**Lu8Te (P-62m): the share of Lu replaced by Sc required for a given lattice parameter a**

For Lu8Te (P-62m), the share of Lu replaced by Sc was sought at which the lattice parameter a equals 8.937 Å, within 0.020 Å. The answer was obtained from r2SCAN calculations in the unnamed plane-wave code. Only 0, 37.5, 62.5, 87.5 and 100 % are available as settings for these runs.

A first run was made at 37.5 % and gave 8.812 Å.

Too low a value was obtained, and one run does not show which way to go. A second run at 0 % gave 8.950 Å.

This lies within the tolerance, and the search was stopped after two runs.